**Selecting among crystals that contain mercury by effective electron mass**

Which of 13 crystals that contain mercury has an effective electron mass of 0.159 mₑ, within 0.030 mₑ? The effective electron mass is determined for one candidate at a time with VASP 6.6.1 using mBJ. The crystal structures used here had previously been relaxed with r2SCAN.

Previous calculations have established the band gap for each candidate, and the table that follows gathers these results.

```
candidate,band gap (eV)
Zn2HgSe2S (Imm2),1.611
MgAg2HgAs2S6 (P1),2.161
Na2HgSe2 (I4/mmm),2.230
CsHgF3 (cubic perovskite),2.859
ZnHgSe2 (Pmn2_1),1.067
AgHgPS3 (Cc),1.771
AgHgBiS3 (Cc),1.700
HgS (wurtzite),0.710
AgHgSbS3 (Cc),1.644
Na2HgS2 (I4/mmm),2.878
MgHgO2 (R-3m),3.131
GaIn3Hg2Se8 (C2),1.612
Na2HgO2 (I4/mmm),3.083
```

Earlier results for crystals that contain mercury show that those with a larger band gap mostly have a larger effective electron mass, and this trend guided the choice of candidates.

Calculated first, AgHgBiS3 has an effective electron mass of 0.773 mₑ.

Because the last value is too high, HgS is chosen next for its smaller band gap of 0.710 eV, yielding 0.092 mₑ.

A straight line through the last two results puts the target at a band gap of about 0.807 eV. Of the remaining candidates, ZnHgSe2 comes nearest with 1.067 eV, and it gives 0.123 mₑ.

Drawing a straight line through the two most recent results places the target at a band gap of roughly 1.482 eV, which leads to Zn2HgSe2S (1.611 eV) and a result of 0.177 mₑ.

This crystal is therefore the one that was sought, and the search ended there.